**Finding the biaxial strain in the (0001) plane that gives Na3LiS4 (P3m1) a target band gap**

We want to find the biaxial strain in the (0001) plane that brings the band gap of Na3LiS4 (P3m1) to 3.372 eV, give or take 0.009 eV, using r2SCAN0 in VASP. All calculations start from structures relaxed earlier with PBEsol. Runs can be done at -2, -1, 0 and +1 %, but not at any setting in between or beyond.

We start at −2 % and get 3.184 eV. Starting at one end of the range gave a value below what we want. From here the search can only go one way, so we try 0 %. The result is 3.314 eV. Drawing a straight line through the last two points puts the target near +0.9 %, so we run at +1 %, the closest setting available, and get 3.368 eV. That meets the target of 3.372 eV. The search is complete after three runs.